### Finding the shear strain between [001] and [010] at which Mg6Te5Se (C2/m) has the desired mean nearest-neighbour distance

The question is at which shear strain between [001] and [010] the mean nearest-neighbour distance of Mg6Te5Se (C2/m) reaches 2.832 Å, within 0.001 Å. I answered it with PBEsol calculations in the unnamed plane-wave code. Calculations can only be done at 0, +1.2, +2.4 and +3.6 %.

A first calculation at 0 % returns 2.846 Å.

The opening run was at the limit of the settings and gave too high a value. All other settings are therefore on the same side, and +1.2 % came next. It returned 2.842 Å.

Drawing a straight line through the last two results gives roughly +4.2 %. The next run is at +3.6 %, the nearest available setting, and gives 2.833 Å.

With this result inside the tolerance, the search is complete after three runs.